### Dependence of the lattice parameter b of TaNbP2 (Cm) on the share of P replaced by As

The aim is to find the share of P replaced by As at which the lattice parameter b of TaNbP2 (Cm) reaches 3.34 Å, within 0.01 Å. Calculations with PET-OMat-S in UPET 0.3.1 are used to answer this. Calculations are available only at the settings 0, 16.7, 50, 83.3 and 100 %.

The initial run is made at 50 % and gives 3.39 Å. The value is above the target, and one result alone does not indicate the direction to go. A second run at 16.7 % gives 3.36 Å. The value moved toward the target without reaching it. Continuing in the same direction, a run at 0 % gives 3.34 Å. That result is within the tolerance, and the search is complete after three runs.